Searching crystals of four elements for a given transverse speed of sound

To find which of 12 crystals of four elements reaches a transverse speed of sound of 2.27 km/s (within 0.09 km/s), I ran r2SCAN in the unnamed code on one candidate after another. I collected the volume per atom of the candidates from earlier calculations in this table:

```
candidate    structure  volume per atom (Å³)
Ta3Mo3C5N           P2                  10.8
Ti2TaNbC4       P4/mmm                  10.7
HfTi3Al2C2        P3m1                  14.6
ZnCdSn2O4       P4/mmm                  14.0
ZnCu2GeSe4       I-42m                  21.8
Al2In2Sb3As       Amm2                  30.4
BaSrMn2F12        R-3m                  13.0
Al3Ga3SbAs5       P3m1                  23.8
AlNi2AgTe4       I-42m                  26.5
Ti2Co3PtIr2       C2/m                  13.0
Sc2AlIn3N6          Cm                  14.2
ZrHf2SnO8           Cm                  14.0
```

I chose the next candidate using a trend from earlier results: for crystals of four elements, a larger volume per atom mostly means a lower transverse speed of sound.

For AlNi2AgTe4, my first candidate, the transverse speed of sound is 1.44 km/s. The value is too low, so ZnCu2GeSe4 is tried next for its smaller volume per atom of 21.8 Å³. It gives 2.33 km/s. This is the one, and the search ends here.